Using revPBE+D3(BJ) in CP2K, I look for the strain along [1-100] under uniaxial stress at which SnSe2 (CdI2 type) reaches a transverse strain of 0.93 %, within 0.10 %. Runs are available at -3, -1.5, +1.5 and +3 % and at no other settings.

At +3 %, the result is -1.05 %.

The value so far is too low. Since a crystal that is stretched in one direction usually shrinks across it, I moved to -1.5 %, which gives 0.50 %.

From a straight line through the last two points, the target lies at roughly -2.7 %. I use -3 % and get 0.99 %.

That is within the tolerance, so the search ends here.